At which biaxial strain in the (0001) plane does the c-axis product of resistivity and mean free path of Ru (hcp) come to 3.66 ×10⁻¹⁶ Ω m², within 0.01 ×10⁻¹⁶ Ω m²? We answer this with calculations using PBEsol in the unnamed plane-wave code. Only the settings -3, -2, -1 and 0 % were available for the calculations.

Starting with 0 %, we get 3.81 ×10⁻¹⁶ Ω m².

With the first run at an extreme setting and its value too high, every remaining setting lies on one side of it. Of these, we take -2 % next, and it gives 3.65 ×10⁻¹⁶ Ω m².

Since the result now agrees with the target within the tolerance, no further runs are needed.